## Control of mean nearest-neighbour distance in WP2 (C2/m) by pressure

We seek the pressure for which the calculated mean nearest-neighbour distance of WP2 (C2/m) equals 2.391 Å within 0.001 Å. All runs use PET-OMat-S in UPET. Only the settings 0, 1.5, 3, 4.5 and 6 GPa can be computed.

The search starts at 4.5 GPa. The result there is 2.385 Å.

So far the value is too low. It is known that pressure usually brings the atoms closer together. The search therefore moves to 3 GPa, with the result 2.391 Å.

The target is reached within the tolerance after two runs, and the search ends here.